At what pressure does the density of MoSe2O9 (Cmmm) reach 4.47 g/cm³, to within 0.01 g/cm³? We answer this with calculations using PBEsol in VASP 6.6.1. Only the settings 0, 3, 6 and 9 GPa are open to calculation, and no values in between can be tried.

The search opens with a run at 0 GPa, which gives 4.20 g/cm³.

So far the value is too low. Physics gives a clear hint here: pressure raises the density. Following that hint, we move to 3 GPa and obtain 4.30 g/cm³.

The last two points, joined by a straight line, reach the target at about 8.1 GPa. At 9 GPa, the nearest setting, the result is 4.47 g/cm³.

This result lies within the tolerance, which completes the search.